Which of the crystals that contain iodine has the maximum zone-centre phonon frequency without LO shift we are after?

Among 12 crystals that contain iodine, we calculate the maximum zone-centre phonon frequency without LO shift of one candidate at a time with PBE in VASP, looking for one within 6.00 cm⁻¹ of 96.48 cm⁻¹. Earlier calculations already give the mean nearest-neighbour distance of each candidate, as listed below.

```
candidate          structure  mean nearest-neighbour distance (Å)
Rb2IBr                P4/mmm                                3.736
CsI                CsCl type                                4.044
TlI              zinc blende                                3.439
CuAg2TeS3I                Cm                                2.445
CsPbI3      cubic perovskite                                3.469
PbIBr                 P4/nmm                                3.316
CsBaI3      cubic perovskite                                3.675
TlPbI3                  Cmcm                                3.309
CsHgIBr2              P4/mmm                                3.136
CsLiICl                  R3m                                3.102
BaI2                    Pnma                                3.543
CsRb3I2Br2            I4/mmm                                3.634
```

Earlier results for crystals that contain iodine offer a useful guide: those with a larger mean nearest-neighbour distance mostly have a lower maximum zone-centre phonon frequency without LO shift.

1. We start with CsPbI3, which comes out at 58.93 cm⁻¹.
2. That is too low, so the next pick has a smaller mean nearest-neighbour distance: TlPbI3, at 3.309 Å. It gives 96.99 cm⁻¹.

So this is the crystal we set out to find, and it took two runs to get there.